Using PBEsol in VASP 6.6.1, we vary the biaxial strain in the (001) plane for LiCr4AsO8 (I-4m2) until its band gap comes to 0.789 eV, within 0.007 eV. Only the settings -1, -0.5, 0, +0.5 and +1 % are available for runs.

Our first run is at 0 %. It yields 0.736 eV.

This is too low, and one run does not tell us which way to go. A second run at −1 % gives 0.803 eV.

The target lies between the results at −1 % and 0 %, so we try −0.5 %, which lies between them. It gives 0.767 eV.

The search stops without a setting that hits 0.789 eV within the tolerance. The results for the neighbouring settings −1 % and −0.5 % bracket the target, and −1 % is the closer of the two, at 0.803 eV. A linear estimate places the target at roughly −0.81 %.